Which biaxial strain in the (0001) plane gives the wanted Fermi velocity for Al (P6_3/mmc)

The Fermi velocity of Al (P6_3/mmc) should come to 13.013 ×10⁵ m/s, within 0.020 ×10⁵ m/s. The question is which biaxial strain in the (0001) plane achieves this. Runs with PBE in VASP are used to find out. Only 0, +1, +2 and +3 % can be used. Other settings are not available for runs.

At +1 %, the first calculation gives 12.923 ×10⁵ m/s. The value is below the target. One run does not show which way to go. So a second run is made at +2 %, giving 12.761 ×10⁵ m/s. A linear estimate from the last two runs points to about +0.4 %. The closest setting that can be used is 0 %. The result there is 13.024 ×10⁵ m/s. This is within the tolerance. The search ends.